### Setting strain along [001] under uniaxial stress so that Ga5InN6 (Cm) has the wanted mean nearest-neighbour distance

r2SCAN calculations in VASP are used to find the strain along [001] under uniaxial stress at which Ga5InN6 (Cm) has a mean nearest-neighbour distance of 1.963 Å, to within 0.001 Å. Only the settings 0, +1, +2 and +3 % are open for runs.

Starting at 0 %, the result is 1.959 Å.

Current value: too low. It is known that stretching a crystal usually moves its atoms apart. This points to +1 % as the next setting, and it gives 1.963 Å.

This meets the target within the tolerance, and no further runs are needed.